A Young's modulus of 72.83 GPa, with a tolerance of 3.00 GPa, is to be found among 9 crystals that contain copper. Each candidate is calculated separately with MACE-MPA-0 in MACE.

For each candidate, volume per atom is already known from earlier calculations and is listed here:

| candidate | structure | volume per atom (Å³) |
|---|---|---|
| Al2CuAgS4 | I-4 | 20.238 |
| AlInCu2S4 | P-3m1 | 20.956 |
| MgZn2CuO4 | Cm | 12.249 |
| SmYCuO4 | I4mm | 13.063 |
| Cu4Pt | Immm | 12.819 |
| CoCu2Mo | P4mm | 12.728 |
| Cu5W | P6_322 | 12.647 |
| InNiCu2 | F-43m | 13.879 |
| CaLiCu4 | Cmmm | 16.117 |

Since earlier results for crystals that contain copper show that a lower Young's modulus is mostly found together with a larger volume per atom, the candidates were chosen accordingly.

A first calculation for Cu4Pt yields 148.27 GPa. This is too high, so a crystal with a larger volume per atom is taken next: Al2CuAgS4, with a volume per atom of 20.238 Å³. It gives 60.86 GPa. To bring the result up, InNiCu2 was tried, having a smaller volume per atom of 13.879 Å³. It gives 71.10 GPa. This crystal is thus the one that was sought, found after three runs.